The task is to find the biaxial strain in the (0001) plane at which the in-plane stress of Li3N (P6/mmm) reaches −1.899 GPa, within 0.300 GPa. r2SCAN calculations in the unnamed code provide the answer. The available runs cover -2, -1, +1 and +2 % and no settings in between.

The first run, at +1 %, gives 1.529 GPa. The current result is too high, and more stretching needs more tensile stress. The search therefore tries −2 % next and obtains −3.647 GPa. A linear estimate from the last two results points to roughly −1.0 %, so the next run goes to −1 %, the closest available setting, and returns −1.740 GPa. This is close enough to −1.899 GPa to meet the tolerance, so no further runs follow.

All runs described so far appear in the table below in the order they were made.

| strain (%) | in-plane stress (GPa) |
|---|---|
| 1 | 1.529 |
| −2 | −3.647 |
| −1 | −1.740 |